Selecting from crystals of two elements by maximum zone-centre phonon frequency without LO shift

Here we search 10 crystals of two elements for a maximum zone-centre phonon frequency without LO shift of 754 cm⁻¹ within 20 cm⁻¹. We run revPBE calculations in VASP, one candidate after the other.

To guide the search we use the mean atomic mass, already known for each candidate and listed below.

```json
[
  {"candidate": "ZrB2 (P6/mmm)", "mean atomic mass (u)": 37.6},
  {"candidate": "WSi2 (P6_222)", "mean atomic mass (u)": 80.0},
  {"candidate": "CuCl (wurtzite)", "mean atomic mass (u)": 49.5},
  {"candidate": "MgB2 (P6/mmm)", "mean atomic mass (u)": 15.3},
  {"candidate": "AlRh (WC type)", "mean atomic mass (u)": 64.9},
  {"candidate": "WMo (CsCl type)", "mean atomic mass (u)": 139.9},
  {"candidate": "NbGe2 (I4/mmm)", "mean atomic mass (u)": 79.4},
  {"candidate": "TiMo (CsCl type)", "mean atomic mass (u)": 71.9},
  {"candidate": "TaMo (CsCl type)", "mean atomic mass (u)": 138.4},
  {"candidate": "SiGe (P-3m1)", "mean atomic mass (u)": 50.4}
]
```

For crystals of two elements, earlier results give a useful rule: the mean atomic mass and the maximum zone-centre phonon frequency without LO shift mostly move in opposite directions, so a higher mean atomic mass points to a lower maximum zone-centre phonon frequency without LO shift. We let this guide the search.

For TaMo, our first candidate, the calculation gives 218 cm⁻¹.

The result is below the target, so the next candidate should have a lower mean atomic mass. We take ZrB2, whose mean atomic mass is 37.6 u, and get 762 cm⁻¹.

This result agrees with 754 cm⁻¹ within the tolerance, and the search ends with this crystal after two runs.